This part of the data set looks for a crystal among 9 crystals of space group Fmm2 whose density is 4.4 g/cm³, to within 0.1 g/cm³. Candidates are calculated one after the other with optB88-vdW in CP2K.

Each candidate's mean atomic mass was already known, and these values are collected below.

```
candidate   mean atomic mass (u)
Cs2PtCl3F3                  69.4
Cs2PtI3F3                   99.8
Cs2PtH3F3                   57.9
Cd3Br3ClF2                  72.3
Cd3BrCl3F2                  62.4
BN                          12.4
Si3Sn                       50.7
Cs2PtBr3F3                  84.2
BP                          20.9
```

Since earlier results for crystals of space group Fmm2 show that those with a higher mean atomic mass mostly also have a higher density, the mean atomic mass served as a guide in choosing the next candidate.

The first candidate is Cs2PtBr3F3, which gives 5.0 g/cm³. To bring the value down, the search turns to Cs2PtCl3F3, which has a lower mean atomic mass of 69.4 u. Its result is 4.6 g/cm³. The last two results, joined by a straight line, point to a mean atomic mass of about 62.0 u. Since Cd3BrCl3F2 comes nearest among those left, with 62.4 u, it is calculated next and gives 3.6 g/cm³. The search ended after three runs without a match. Taken together, the results so far and the rule that guided the search point to a crystal with a mean atomic mass between 62.4 u and 69.4 u, but none of the untried candidates falls in that range. The closest result was that of Cs2PtCl3F3, at 4.6 g/cm³.